# Tuning MgTe (rock salt) to a chosen density by varying the strain along [111] under uniaxial stress

Using UPET with PET-OMAD-S+D3(BJ), we search for the strain along [111] under uniaxial stress at which MgTe (rock salt) has a density of 5.193 g/cm³, to within 0.004 g/cm³. Runs can be done at -2, -1, 0, +1 and +2 %, but not at any setting in between or beyond.

A first calculation at -1 % yields 5.174 g/cm³. The current result is too low. Given that stretching a crystal usually lowers its density, the setting -2 % is the sensible next step, and it yields 5.194 g/cm³. That meets the target of 5.193 g/cm³. The search is complete after two runs.